Which of 10 crystals that contain zinc has a longitudinal speed of sound of 3.505 km/s, within 0.060 km/s? To answer this, we calculate the longitudinal speed of sound with PET-OMat-S in UPET 0.3.1, one candidate at a time. We start from the mean atomic mass, which is known for all candidates. It is listed here:

| candidate | structure | mean atomic mass (u) |
|---|---|---|
| Zn3SeS2 | P3m1 | 57 |
| Mg2Zn2Cd4Te5Se3 | Pm | 94 |
| Mg7ZnTe2Se6 | Amm2 | 60 |
| Zn3GaNi3Pb | Amm2 | 81 |
| Zn3Te2Se | C222 | 88 |
| MgZn4Te2Se3 | R3m | 78 |
| ZnCo6P4 | P-6m2 | 49 |
| ZnGa4Ni | C2/m | 67 |
| VZn2Au | P4/mmm | 95 |
| La3ZnTl2 | P-3m1 | 148 |

Since earlier results for crystals that contain zinc show that a higher mean atomic mass mostly goes with a lower longitudinal speed of sound, we can use the mean atomic mass to guide the choice. We begin with MgZn4Te2Se3. Its longitudinal speed of sound comes out as 3.921 km/s. This is above the target. A higher mean atomic mass should help. Mg2Zn2Cd4Te5Se3 has a mean atomic mass of 94 u, and its result is 3.469 km/s. With this result the search ends: this crystal is the one that was looked for.